## Setting the density of LiZnAs (half-Heusler) by pressure

This search determines the pressure that brings the density of LiZnAs (half-Heusler) to 4.83 g/cm³ (tolerance 0.02 g/cm³). Each run is a PET-OMat-S calculation in UPET 0.3.1. Runs are available only at 0, 1.5, 3, 4.5 and 6 GPa.

A first calculation at 0 GPa yields 4.61 g/cm³. The last result is too low. Given that pressure raises the density, the search continues with 3 GPa. The result there is 4.83 g/cm³. This meets the target of 4.83 g/cm³ within the allowed deviation. No further runs are needed.